**Selecting a crystal from the crystals that contain magnesium by its minimum direct gap**

Calculations with VASP at the r2SCAN level were carried out candidate by candidate to find which of 11 crystals that contain magnesium has a minimum direct gap of 2.34 eV within 0.08 eV. From earlier calculations, the mean nearest-neighbour distance is available for all candidates. These values are listed below.

| candidate | structure | mean nearest-neighbour distance (Å) |
|---|---|---|
| Cs2MgPbBr6 | P4/mmm | 2.981 |
| Mg3SnPb2Se6 | C2/m | 2.840 |
| Mg6TeSe3S2 | Pm | 2.517 |
| K2MgF4 | I4/mmm | 2.166 |
| Mg3ZnS4 | P3m1 | 2.402 |
| MgTa2O6 | Cmmm | 1.951 |
| MgBeCd2Te4 | P3m1 | 2.683 |
| MgHgS2 | R-3m | 2.392 |
| KMgAs | P4/nmm | 2.962 |
| La2MgTiO6 | R-3 | 2.056 |
| MgCd2S3 | P6_3mc | 2.497 |

Among crystals that contain magnesium, a larger mean nearest-neighbour distance has mostly gone with a smaller minimum direct gap in earlier results, and the choice of candidates is guided by this. Calculated first, MgBeCd2Te4 has a minimum direct gap of 1.74 eV. Since the result falls short of the target, we moved to a smaller mean nearest-neighbour distance and calculated Mg6TeSe3S2 (2.517 Å), obtaining 2.38 eV. This matches the target of 2.34 eV within the tolerance, so this crystal is the one in question.